To identify which of 13 crystals that contain nickel has a formation energy of -0.43 eV/atom within 0.02 eV/atom, we calculate the candidates one at a time with PBE in GPAW.

For each candidate, the mean nearest-neighbour distance is known from earlier calculations and appears in the table below.

| candidate | mean nearest-neighbour distance (Å) |
|---|---|
| CoNiSn2 (P4/mmm) | 2.7425 |
| ZnNiRuSn (P4mm) | 2.6549 |
| ZnNi2Cu (Heusler) | 2.4771 |
| Al2NiCu (Heusler) | 2.5440 |
| NbAl2Ni (I-4m2) | 2.6908 |
| NiPdPt4Si3 (Pm) | 2.4173 |
| Ni3PtSi2Ge2 (Pm) | 2.3538 |
| AlNiPtIr (R3m) | 2.4875 |
| Ni3Pb2S2 (R-3m) | 2.3688 |
| MnGaNiAg (P4mm) | 2.5762 |
| VNi2 (I4/mmm) | 2.4774 |
| CoNi2Pd (I4/mmm) | 2.5778 |
| NbAlCoNi (Pmmm) | 2.5644 |

The choice follows a trend from earlier results for crystals that contain nickel: those with a larger mean nearest-neighbour distance mostly show a higher formation energy. Starting with MnGaNiAg, we find a formation energy of -0.01 eV/atom. Being above the target, this points to a crystal with a smaller mean nearest-neighbour distance, and Ni3Pb2S2, at 2.3688 Å, yields -0.33 eV/atom. This is too high, so we turn to a crystal with a smaller mean nearest-neighbour distance: Ni3PtSi2Ge2, with 2.3538 Å, gives -0.44 eV/atom. This crystal therefore matches the target of -0.43 eV/atom, and the search stops after three runs.